A search was made for the biaxial strain in the (001) plane that brought the mean nearest-neighbour distance of B3AsN2 (I-4m2) to 1.6811 Å, within 0.0020 Å, using calculations with PBEsol in Quantum ESPRESSO. Runs were possible only at the following settings: -1.6, -0.8, 0, +0.8 and +1.6 %.

Starting at +1.6 %, the calculation gave a value of 1.7135 Å.
The current value was too high, and because stretching a crystal usually moves its atoms apart, the search turned to the side this implied. At +0.8 % the result was 1.7062 Å.
A linear estimate put the target at approximately -1.95 %. The closest setting that could be used was -1.6 %, where the result was 1.6824 Å.
This met the target of 1.6811 Å within the tolerance, and no further runs were made.